At what share of Sb replaced by As does the Young's modulus of GaSb (zinc blende) come to 82.2 GPa (within 1.0 GPa)? To find out, we ran PBEsol calculations in GPAW 26.7.0. The available settings are 0, 25, 50, 75 and 100 %, and no others can be run.

At 100 %, the first calculation gives 104.7 GPa. With the first run at one end of the range and its value too high, the remaining choices all lie on one side. Running 50 % gives 86.5 GPa. Right direction, but still short of the target. We continue to 25 % and get 81.6 GPa. This is close enough to the target of 82.2 GPa, which ends the search after three runs. Interpolating between the runs, we would expect exactly 82.2 GPa at about 28.1 %.